Finding the strain along [110] under uniaxial stress that gives GaInCu2S4 (I-4) a chosen volume per atom

I looked for the strain along [110] under uniaxial stress at which the volume per atom of GaInCu2S4 (I-4) reaches 19.85 Å³, within 0.01 Å³, by calculating it with r2SCAN in the unnamed code. Only -1.5, -0.75, 0, +0.75 and +1.5 % can be used as settings.

The first run, at +1.5 %, gives 19.98 Å³. I found the value to be too high. As stretching a crystal usually gives it more volume, the next setting to try was 0 %, and it gave 19.87 Å³. The last step went in the right direction but not far enough, so I continued to −1.5 %. It gives 19.76 Å³. With the target between the values at −1.5 % and 0 %, I chose −0.75 %, which lies between these settings, and obtained 19.82 Å³. Between the neighbouring settings −0.75 % and 0 % the result crosses the target of 19.85 Å³, but neither run falls within the tolerance. Of the two, 0 % is closer, at 19.87 Å³. Interpolating linearly, I estimate that the target would be reached at about −0.30 %.